We want to find the biaxial strain in the (111) plane at which Cu3Pt (Cu3Au type) has a minimum optical phonon frequency of 134.5 cm⁻¹, give or take 0.5 cm⁻¹. To find it, we run PBEsol calculations in Quantum ESPRESSO. The available settings are limited to -0.75, 0, +0.75 and +1.5 %.

We start at 0 % and get 143.6 cm⁻¹. That is too high, and a single run doesn't tell us which way to go, so a second run is made at -0.75 %. It gives 145.0 cm⁻¹. The last step went the wrong way, so we try +0.75 %, on the other side. It gives 139.4 cm⁻¹. A linear estimate from the last two runs points to about +2.06 %. The nearest setting we can use is +1.5 %, and it gives 134.2 cm⁻¹. This lies within the tolerance around the target of 134.5 cm⁻¹, and the search stops after four runs.